**Which strain along the line at right angles to a shortest lattice vector under uniaxial stress brings the band gap of ZrPtS4 (single layer) to a set value?**

The task is to find the strain along the line at right angles to a shortest lattice vector under uniaxial stress at which ZrPtS4 (single layer) has a band gap of 0.799 eV, within 0.008 eV. Calculations with PBEsol in VASP 6.6.1 provide the answer. For this task, you pick your runs from -2, -1, 0, +1 and +2 % and from nothing else.

Run one uses -2 % and returns 0.642 eV.

Since the first run sits at an end of the available range and falls short of the target, the search continues on the one side that is left. The next run uses -1 % and gives 0.689 eV.

A straight line through the last two runs reaches the target at about +1.3 %. The nearest available setting is +1 %, which gives 0.778 eV.

The direction is right and the step too small. A run at +2 %, further on, gives 0.819 eV.

None of the available settings works. The results for +1 % and +2 % enclose the target of 0.799 eV, and both lie outside the tolerance. Of the two, +2 % comes closest with 0.819 eV. A linear estimate places the target at about +1.5 %.